Question: at which biaxial strain in the (0001) plane does the mean nearest-neighbour distance of SnS2 (CdI2 type) reach 2.5862 Å, within 0.0020 Å? We answer this with r2SCAN+D3(BJ) calculations in VASP 6.6.1. Runs are only possible at -2, -1, 0, +1 and +2 %.

Starting point: 0 %. This gives 2.5666 Å. So far the result is too low. From physics, stretching a crystal usually moves its atoms apart. The next setting is chosen on the side this points to. +2 % gives 2.5867 Å. That is close enough to 2.5862 Å. We stop after two runs. For exactly 2.5862 Å, interpolation gives a setting of about +1.95 %.